Using r2SCAN+D3(BJ) in the unnamed code, I calculate the refractive index of 9 crystals that contain carbon one at a time until one reaches 1.626 within 0.030. Before these calculations, I relaxed the crystal structures with r2SCAN. The table gives the band gap of each candidate, taken from earlier calculations.

```
candidate      band gap (eV)
La4C4SO3 (Cm)          2.859
NaC (Immm)             3.788
NaLiC2 (Imm2)          3.797
La2C2SO (Cm)           2.467
LaCO (C2/m)            3.390
LaCS (C2/m)            2.008
LiC (Immm)             3.755
SiC (R3m)              2.388
La4C4S3O (Cm)          2.281
```

In earlier results for crystals that contain carbon, the refractive index mostly went down when the band gap went up. This guides the search.

The first candidate is SiC, with a refractive index of 2.572. The result is above the target. Next is NaLiC2, with a larger band gap of 3.797 eV, which gives 1.646. This crystal meets the target, and I end the search.